For CoAsP (P2_1), the biaxial strain in the (001) plane is varied until the volume per atom equals 14.47 Å³ within 0.04 Å³. All runs use PBE in Quantum ESPRESSO 7.5. Runs can be performed at the following settings only: -3.6, -2.4, -1.2 and 0 %.

The search begins at -1.2 %, which gives 14.21 Å³. The value so far is too low. Since stretching a crystal usually gives it more volume, 0 % was run next. It gave 14.45 Å³. At 0 %, 14.45 Å³ is obtained, which meets the target of 14.47 Å³. This took two runs in all.